Search over biaxial strain in the (001) plane for a wanted density of TaNbO5 (Pmn2_1)

This search looked for the biaxial strain in the (001) plane that brought the density of TaNbO5 (Pmn2_1) to 5.880 g/cm³, with a tolerance of 0.008 g/cm³, using PET-MAD-S 1.6 in UPET. The workflow allowed runs at 0, +0.8, +1.6 and +2.4 % and at no other settings.

At 0 %, the first run gave 6.041 g/cm³. The run left the value too high. As stretching a crystal usually lowers its density, the setting was moved to +0.8 %, and the result was 5.986 g/cm³. A linear estimate from the last two runs put the target at about +2.34 %, so the next run was made at the nearest available setting, +2.4 %. It gave 5.878 g/cm³. This value was accepted as within the tolerance, which ended the search.